At what share of Nb replaced by Ta does the formation energy of SrNb3C6 (R3m) reach -0.0470 eV/atom, within 0.0020 eV/atom? To be settled by PET-MAD-S 1.6 calculations in UPET. Possible settings for the runs: 0, 33.3, 66.7 and 100 % only.

Began at 0 % and got -0.0561 eV/atom. A value below the target at the end of the range leaves only one direction open. The run with 33.3 % comes next and gives -0.0465 eV/atom. That meets the target of -0.0470 eV/atom within tolerance. No further runs needed.